## Search over strain along [100] under uniaxial stress for a target density in ReWS4 (Pm)

This search looks for the strain along [100] under uniaxial stress that brings the density of ReWS4 (Pm) to 8.107 g/cm³ within 0.009 g/cm³. All runs use PBE+D3(BJ) in VASP. Runs are possible at -1.5, 0, +1.5 and +3 % only, so the answer has to be one of these settings.

The search begins at +3 %, with a result of 7.924 g/cm³. So far the result is too low, and because stretching a crystal usually lowers its density, the search moves to 0 %. There the calculation gives 8.041 g/cm³. Drawing a straight line through the last two results puts the target at about −1.7 %. Of the available settings, −1.5 % is nearest, and it gives 8.106 g/cm³. With this value inside the tolerance, the search stops after three runs.